The search for a specified ionisation energy among films that contain oxygen

Among 11 films that contain oxygen, we seek one with an ionisation energy of 6.46 eV (within 0.10 eV). Candidates are calculated singly, with HSE06 in VASP, until one meets this. The geometries were not relaxed with the method used here but beforehand with PBE.

The table below lists the band gap of each candidate, taken from earlier calculations.

| candidate | crystal structure | film | band gap (eV) |
|---|---|---|---|
| Mg2ZnO3(001) | Immm | 13.6 Å | 2.847 |
| NaBiO2(001) | C2/c | 4.8 Å | 3.484 |
| MgTi2O5(001) | Cmcm | 10.1 Å | 3.868 |
| Cu2O(111) | Pn-3m | 10.0 Å | 1.850 |
| AlCuO2(11-20) | P6_3/mmc | 7.2 Å | 2.924 |
| TaNbO5(100) | Pmn2_1 | 9.6 Å | 3.510 |
| AlInO3(100) | C2/m | 12.8 Å | 3.934 |
| Mg3ZnO4(110) | P4/mmm | 6.4 Å | 3.785 |
| ZrSiO4(001) | I4_1/a | 13.3 Å | 5.716 |
| SiGeO4(100) | P-42_1m | 8.7 Å | 4.684 |
| MgZnO2(110) | P4/mmm | 6.4 Å | 2.690 |

For films that contain oxygen, previous results indicate that the ionisation energy is mostly higher where the band gap is larger. The search makes use of this when choosing the next crystal.

The search begins with MgTi2O5(001), for which the calculation gives 7.21 eV. That is too high, so the next candidate is a crystal with a smaller band gap: NaBiO2(001), whose band gap is 3.484 eV. It gives 5.59 eV. From the last two results, a straight line suggests a band gap of about 3.690 eV. The remaining candidate closest to this is Mg3ZnO4(110) (3.785 eV), giving 5.93 eV. The search ends here without a match. Judging by the results so far and the rule that guided the search, the crystal sought should have a band gap between 3.785 eV and 3.868 eV, yet none of the candidates still untried falls in that range. The closest result was that of Mg3ZnO4(110), at 5.93 eV.